## A search among crystals that contain copper for a chosen minimum direct gap

My question here is which of 8 crystals that contain copper reaches a minimum direct gap of 1.5 eV, with a tolerance of 0.1 eV. I answered it by calculating candidates one after another with MGGAC in VASP 6.6.1. The geometries come from an earlier relaxation with r2SCAN.

The table below gives the mean atomic mass of every candidate, which was known before the search began.

```
candidate           mean atomic mass (u)
Y2InCu3O6 (C2/m)                    48.3
CuCSN (P6_3mc)                      30.4
YCuS2 (P-4m2)                       54.1
CuInS2 (P-4m2)                      60.6
SrCuAs (P6_3/mmc)                   75.4
ZnCu2SiS4 (Pmn2_1)                  43.6
CuInS2 (I-42d)                      60.6
BaCu2O2 (I4_1/amd)                  59.3
```

My choice is guided by earlier results for crystals that contain copper, in which those with a higher mean atomic mass mostly show a smaller minimum direct gap. For CuInS2 (I-42d), the first candidate, I obtain 0.7 eV. As the value is too low, I went on to Y2InCu3O6, whose mean atomic mass of 48.3 u is lower. The calculation gives 2.2 eV. A straight line through the last two results puts the target at a mean atomic mass of about 54.0 u. Of the remaining candidates, YCuS2 comes nearest, at 54.1 u, and it gives 2.1 eV. Too high. The next choice is therefore BaCu2O2, with a higher mean atomic mass of 59.3 u. Its result is 1.5 eV. The search is over: this is the crystal that meets the target of 1.5 eV.